**Search over biaxial strain in the (001) plane for a chosen mean nearest-neighbour distance of ZnHgSeS (Pmm2)**

This search looks for the biaxial strain in the (001) plane at which the mean nearest-neighbour distance of ZnHgSeS (Pmm2) equals 2.415 Å within 0.002 Å. Each run is an SCAN calculation in VASP. The workflow only runs at a fixed set of settings, so I can choose among -3, -1.5, 0, +1.5 and +3 % and no other values.

At +1.5 %, the first calculation yields 2.442 Å. At this point the result was too high. It is known that stretching a crystal usually moves its atoms apart, so the next run used 0 % and gave 2.432 Å.

From the last two runs, a linear estimate gives roughly -2.5 %. I use -3 %, as close as the settings allow, and get 2.416 Å. The search is complete after three runs, as the result falls within the tolerance.